Which pressure gives Al2BN3 (P3m1) a change in volume per atom of -3.3 %, within 0.1 %, is determined here by calculations with PET-OMat-S in UPET. Runs could be performed at 2, 4, 6 and 8 GPa and at no other settings.

The first run, at 4 GPa, gives -1.8 %. This is too high, and one run does not show which way to go, so a second run is made at 6 GPa. It gives -2.6 %. Drawing a straight line through the last two results puts the target near 7.7 GPa, so the next run is at 8 GPa, the closest setting available. It gives -3.3 %. Since this is within the tolerance of the target value, the search was complete after three runs.